# Searching among crystals of space group Pm-3n for a target lattice parameter a

To find the crystal among 12 crystals of space group Pm-3n whose lattice parameter a is 5.021 Å, within 0.020 Å, the candidates were calculated one by one with the unnamed plane-wave code at the HSE06 level. For each candidate, the mean atomic mass is already known, as shown in the table below.

```
candidate  mean atomic mass (u)
Ta3Ir                       184
Ti3Pd                        63
Nb3Sn                        99
PtMo3                       121
V3Ge                         56
Ti3Cu                        52
NiMo3                        87
V                            51
AlMo3                        79
Re3Sn                       169
IrMo3                       120
Ta                          181
```

Since earlier results for crystals of space group Pm-3n show that a higher mean atomic mass generally comes with a larger lattice parameter a, this was used as a guide in the search.

The search begins with Ta3Ir, for which the calculation gives 5.134 Å. As this is too high, a crystal with a lower mean atomic mass was needed, so Re3Sn (mean atomic mass of 169 u) came next and gave 5.025 Å. As this falls within the allowed deviation from 5.021 Å, this crystal is the one that was sought, and the search stopped here.